For FeCoNi (I4mm), the goal is a lattice parameter a of 2.447 Å, with a tolerance of 0.003 Å. The setting to vary is the pressure, and each run is an MEAM calculation in LAMMPS. The available runs cover 0, 4, 8, 12 and 16 GPa and nothing in between.

We start at 8 GPa and obtain 2.434 Å.

The value so far is too low. Since pressure usually shortens the lattice parameters, the next setting to try is 4 GPa, which gives 2.448 Å.

This lies close enough to the target to end the search.

An interpolation between the runs places exactly 2.447 Å near 4.29 GPa.